# Setting the volume per atom of Al5Cu3 (Pm) through adjustment of the strain along [100] under uniaxial stress

This section determines, by MACE-MPA-0 calculations in MACE 0.3.16, the strain along [100] under uniaxial stress that brings the volume per atom of Al5Cu3 (Pm) to 14.26 Å³ with a tolerance of 0.01 Å³. Runs may be carried out at -1, 0, +1 and +2 %, and at no other settings.

A first calculation at 0 % returns 14.29 Å³.

The value so far is too high. Since stretching a crystal usually gives it more volume, the next setting lies on the side this indicates, and -1 % gives 14.26 Å³.

With 14.26 Å³ at -1 %, the target of 14.26 Å³ is met. The search is complete after two runs.